To find a crystal with a change in volume per atom of 1.1 % (within 0.1 %) among 16 point defects in crystals that contain molybdenum, I ran PBE+D3(BJ) calculations in GPAW, one candidate after another.

The candidates' distances to the site's neighbours, from calculations done earlier, are set out in this table:

| candidate | crystal structure | defect | mean distance to neighbours (Å) |
|---|---|---|---|
| WMoTeS3 | P3m1 | Se-doped, cell of 36 atoms | 2.54 |
| Mo4TeSeS6 | P3m1 | P-doped, cell of 36 atoms | 2.43 |
| W2Mo2Te3Se5 | P3m1 | V-doped, cell of 36 atoms | 2.57 |
| Mo2TeSe2S | P3m1 | Bi-doped, +1.6% biaxial strain in the (0001) plane, cell of 24 atoms | 2.87 |
| NbMo3SeS7 | P3m1 | Sb-doped, cell of 36 atoms | 2.94 |
| WMoSe4 | P-6m2 | 25% Cl | 2.57 |
| WMoS4 | P-3m1 | 4.17% Cl | 2.51 |
| WMo3TeS7 | P3m1 | Sb-doped, cell of 36 atoms | 2.81 |
| TaMoS4 | P-6m2 | 2.78% As | 2.61 |
| Mo4Te3Se2S3 | P3m1 | Bi-doped, cell of 36 atoms | 2.87 |
| W3MoSe6S2 | P3m1 | 16.7% Sb | 2.87 |
| WMoTe2Se2 | P-6m2 | As-doped, cell of 24 atoms | 2.55 |
| NbMoSeS3 | P3m1 | Bi-doped, cell of 24 atoms | 3.04 |
| MoSe2 | P6_3/mmc | 25% P, −3% biaxial strain in the (0001) plane | 2.42 |
| NbMo3Se8 | Imm2 | W-doped, cell of 24 atoms | 2.54 |
| W3MoS8 | P-6m2 | 16.7% Ta | 2.44 |

Earlier results for point defects in crystals that contain molybdenum show that those with a larger distance to the site's neighbours mostly have a larger change in volume per atom, and I used that to guide the choice.

1. WMoSe4 with 25% Cl was calculated first and gave a change in volume per atom of -0.8 %.
2. Since the result is below the target, I picked Bi-doped Mo2TeSe2S, whose distance to the site's neighbours is larger, at 2.87 Å. It came out at 0.3 %.
3. That is too low, so the next candidate had a larger distance to the site's neighbours: Bi-doped NbMoSeS3, at 3.04 Å. It gave 1.1 %.

So this is the crystal in question, and the search ended after three runs.